# Setting the mean nearest-neighbour distance of HfSn2SeS5 (single layer) by biaxial strain in its plane

Target: a mean nearest-neighbour distance of 2.5465 Å for HfSn2SeS5 (single layer), to within 0.0010 Å, by varying the biaxial strain in its plane. Calculations were done with PBEsol in GPAW. Only -1.5, -0.75, 0, +0.75 and +1.5 % can be used as settings for the runs.

We started at 0 %, which gives 2.5575 Å. The value so far is too high. Since stretching a crystal usually moves its atoms apart, the next run uses −0.75 %, which gives 2.5517 Å. From the last two runs, a linear estimate gives roughly −1.42 %. The run at −1.5 %, the closest available, yields 2.5460 Å. That is within the tolerance of the target, so the search stops here.

For reference, the table below gives every run in the order it was made.

| strain (%) | mean nearest-neighbour distance (Å) |
|---|---|
| 0 | 2.5575 |
| −0.75 | 2.5517 |
| −1.5 | 2.5460 |